The task is to find the biaxial strain in the (010) plane at which Zr3HfO8 (Amm2) has an in-plane stress of 2.894 GPa, allowing a deviation of 0.300 GPa. To do so, we perform calculations with PBEsol in VASP 6.6.1. It should be kept in mind that runs are possible at -1, -0.5, +0.5 and +1 % and at no other settings.

To begin with, we try +0.5 %, and the result is 1.419 GPa. The current value is too low. From physics we expect the following: more stretching needs more tensile stress. Following this, we continue with +1 % and obtain 2.791 GPa. The value agrees with the target of 2.894 GPa within the tolerance, which concludes the search after two runs.